To identify, among 12 films with (110) faces that contain selenium, a crystal with an ionisation energy of 3.35 eV to within 0.06 eV, PBE calculations in the unnamed code are carried out for one candidate after another. Previous calculations provide the mean nearest-neighbour distance for all of the candidates. These values are given below.

| candidate | crystal structure | film | mean nearest-neighbour distance (Å) |
|---|---|---|---|
| HfPtSe2S2(110) | Imm2 | 5.3 Å | 2.4226 |
| InCuSe2(110) | I-42d | 8.3 Å | 2.4396 |
| Sn4PbTe4Se(110) | I4mm | 12.8 Å | 2.9667 |
| Pb5Se3S2(110) | C2/m | 4.1 Å | 2.7340 |
| CdSe(110) | – | 9 Å, Se at the surface | 2.6251 |
| Pb2SeS(110) | P4mm | 18.4 Å | 2.8366 |
| PbSe(110) | rock salt | 13.2 Å | 2.9056 |
| Pb6Te2SeS3(110) | P2/m | 3.8 Å | 2.7667 |
| Sb4Te3Se3(110) | C2/m | 14.0 Å | 2.7526 |
| ZnSe(110) | zinc blende | 10.1 Å | 2.4391 |
| InAgSe2(110) | I-42d | 8.8 Å | 2.5898 |
| Rb2Se(110) | antifluorite | 11.5 Å | 3.4271 |

Earlier results for films with (110) faces that contain selenium show that those with a larger mean nearest-neighbour distance mostly have a lower ionisation energy, and this guides the choice of candidate.

1. For CdSe(110), the first crystal calculated, the ionisation energy is 5.72 eV.
2. As the result exceeds the target, the next candidate should have a larger mean nearest-neighbour distance. Rb2Se(110), with 3.4271 Å, yields 3.34 eV.

The result agrees with the target of 3.35 eV to within the tolerance, so this crystal is the one required.